So, for VPtSi (P6_3/mmc): which biaxial strain in the (0001) plane brings its in-plane stress to 0.6 GPa, to within 0.1 GPa? We'll work it out with CHGNet 0.3.0, using the chgnet package. We can only run it at -1.5, -0.75, +0.75 and +1.5 %, so those are the settings to pick from.

The first run, at −1.5 %, gives −1.2 GPa. We know that more stretching needs more tensile stress. With the current value too low, the sensible next step is +0.75 %, and that gives 0.6 GPa. That lands inside the tolerance around the target of 0.6 GPa, so we stop.